We search 8 films that contain magnesium for one with an ionisation energy of 6.14 eV, within 0.04 eV, and calculate each candidate in turn with PBE+D3(BJ) in CP2K. We relax the crystal structures with PBE before these calculations.

The following table gives the band gap of the candidates, taken from earlier calculations.

\begin{tabular}{lrrr}
\hline
candidate & crystal structure & film & band gap (eV) \\
\hline
Mg3ZnO4(010) & C2/m & 4.5 Å & 0.470 \\
MgSiN2(010) & Pna2\_1 & 9.7 Å & 2.935 \\
Mg2As2O7(110) & C2/m & 5.2 Å & 2.975 \\
BaMgC2O6(11-20) & R-3m & 5.1 Å & 3.931 \\
MgZnO2(11-20) & P3m1 & 6.6 Å & 2.221 \\
Mg2ZnO3(100) & C2/m & 6.4 Å & 2.281 \\
MgCdS2(11-20) & P3m1 & 6.2 Å & 2.558 \\
MgGeO3(001) & C2/c & 5.1 Å & 2.602 \\
\hline
\end{tabular}

Among films that contain magnesium, a larger band gap mostly goes with a higher ionisation energy, according to earlier results. This guides which candidate we try.

1. The first candidate is Mg2ZnO3(100), and its ionisation energy comes out as 5.31 eV.
2. This is too low, so we move to a crystal with a larger band gap: Mg2As2O7(110), with 2.975 eV. It gives 7.68 eV.
3. From the last two points, a straight line gave about 2.524 eV for the band gap at the target. MgCdS2(11-20), with 2.558 eV, was nearest among those left and gave 6.30 eV.

We close the search with three runs done and no hit. The wanted crystal should have a band gap between 2.281 eV and 2.558 eV, according to the results and the search rule, but the list of untried candidates holds none in that range. The closest value belongs to MgCdS2(11-20), at 6.30 eV.